At what strain along [0001] under uniaxial stress does the band gap of Si4SnC5 (R3m) come to 1.872 eV, within a tolerance of 0.010 eV? This is settled by calculations at the GFN1-xTB level in tblite. Calculations are, however, available only at -1.6, -0.8, 0, +0.8 and +1.6 %, so the answer must be drawn from these settings alone.

The calculation at 0 % returns 1.845 eV. The value falls short of the target. Since one run alone does not reveal the direction of change, a further calculation is performed at +0.8 %, yielding 1.785 eV. Since the previous step led away from the target, the setting is taken to −0.8 % on the other side, where the result is 1.903 eV. The search ends without success. Settings −0.8 % and 0 % are adjacent and bracket the target of 1.872 eV, yet both results fall outside the tolerance. Of these, 0 % comes closest, giving 1.845 eV, and a straight line between the two results would meet the target at roughly −0.37 %.